**Screening crystals of three elements for a wanted value of band gap**

Question: which of these 10 crystals of three elements reaches a band gap of 2.38 eV, within 0.04 eV? I answer it by calculating candidates one by one with PBE+D3(BJ) in SIESTA. The structures used here had already been relaxed with r2SCAN+D3(BJ). The mean atomic mass of each candidate is already known and listed below.

| candidate | structure | mean atomic mass (u) |
|---|---|---|
| AlBN2 | Imm2 | 16.5 |
| MgSn5O6 | P4mm | 59.5 |
| In8Se5S3 | Cm | 88.1 |
| Sn2SeS3 | C2/m | 68.8 |
| In4Se3S | Cm | 91.0 |
| Sb2Te2Se | R3m | 115.5 |
| Al8Se5S3 | Cm | 44.2 |
| Ga8Se5S3 | Cm | 65.6 |
| Al3Ga5Se8 | P3m1 | 66.3 |
| AsPTe3 | C2/m | 97.7 |

I choose using a trend from earlier results for crystals of three elements: where the mean atomic mass is higher, the band gap is mostly smaller.

I begin with MgSn5O6 and get a band gap of 0.43 eV.

The value is too low, so the next candidate is AlBN2, with a lower mean atomic mass of 16.5 u. It yields 2.36 eV.

The result is within the tolerance, so this is the crystal I wanted.